The question is which pressure gives Si2SnO6 (C2) a lattice parameter a of 8.9552 Å, within 0.0500 Å. Runs at several settings with PBE in VASP answer it. For reference, the available settings are 0, 3, 6 and 9 GPa, and no others.

At 9 GPa, the first calculation yields 8.4769 Å. So far the result is too low, and pressure usually shortens the lattice parameters. The search therefore continues with 6 GPa, and the value becomes 8.8129 Å. The target is still ahead in the same direction. A run at 3 GPa gives 9.0737 Å. The search stops here with no setting found. The target of 8.9552 Å falls between the results for the neighbouring settings 3 GPa and 6 GPa, but both miss the tolerance. The closest result is 9.0737 Å, for 3 GPa. Between them, a straight line reaches the target at about 4.4 GPa.